# Search among crystals that contain gallium for a given electronic permittivity

Among 15 crystals that contain gallium, we look for one with an electronic permittivity of 6.2, to within 0.2. Candidates are calculated one after another with PBEsol in the unnamed code.

Earlier calculations give the minimum direct gap for each candidate, as listed below.

| candidate | structure | minimum direct gap (eV) |
|---|---|---|
| ZnGa2SiN4 | I-42m | 2.503 |
| NaGaSnS4 | I-4 | 2.390 |
| Ga2TeSeS | Cc | 1.835 |
| Y3Al2GaIn2N8 | Cm | 1.447 |
| GaPSe2S2 | C2 | 1.817 |
| YGaO3 | R-3c | 4.105 |
| ZnAlGaSe4 | I-4 | 1.893 |
| LuYGa2O6 | Imm2 | 3.763 |
| Al4GaN5 | R-3m | 4.069 |
| AlGaAg2S4 | I-4 | 1.372 |
| Sc2GaInN4 | R-3m | 2.221 |
| Al2Ga2GeO8 | C2/m | 3.084 |
| GaPO4 | I-4 | 5.059 |
| ScGa5N6 | R3 | 2.188 |
| GaI3O9 | P6_3 | 3.177 |

The choice is guided by earlier results for crystals that contain gallium: in these, a larger minimum direct gap mostly comes with a lower electronic permittivity.

For NaGaSnS4, the first candidate, the calculated electronic permittivity is 5.1.

To raise the result, Ga2TeSeS is taken next, with a smaller minimum direct gap of 1.835 eV. It gives 7.1.

A straight line through the last two results puts the target at a minimum direct gap of about 2.085 eV. Of the remaining candidates, ScGa5N6 comes nearest (2.188 eV). It gives 6.1.

This crystal meets the target 6.2 within the tolerance, so it is the one sought. The search ends after three runs.